## A crystal with a chosen band gap from among crystals that contain zirconium

The question here is which of 11 crystals that contain zirconium has a band gap of 2.36 eV, within 0.10 eV. The band gap is calculated with r2SCAN in the unnamed plane-wave code, for one candidate at a time.

For each of the candidates, the formation energy has been determined in previous calculations. The values are as follows.

```
candidate           formation energy (eV/atom)
ZrTi2N (Cmmm)                           −1.120
ZrNbN2 (P-6m2)                          −1.570
ZrTiN2 (Cm)                             −1.893
ZrAl2PbO6 (R32)                         −2.790
ZrTiN2 (P-6m2)                          −1.801
Zr2TiSnO8 (Pmma)                        −3.105
ZrMoN2 (P-6m2)                          −0.997
ZrTiO4 (Pmma)                           −3.436
SrSc2ZrO6 (P4/mmm)                      −3.152
ThZrTiO6 (Cm)                           −3.711
Zr3SnO8 (I-42m)                         −3.224
```

Earlier results for crystals that contain zirconium show that those with a higher formation energy mostly have a smaller band gap. This guides the choice among the candidates.

1. Taking ThZrTiO6 as the first candidate, we obtain a band gap of 3.69 eV.
2. The value is above the target, and the next candidate is therefore ZrAl2PbO6, whose formation energy of −2.790 eV/atom is higher. Its result is 2.44 eV.

The value lies within the tolerance, so this is the crystal the search was meant to find.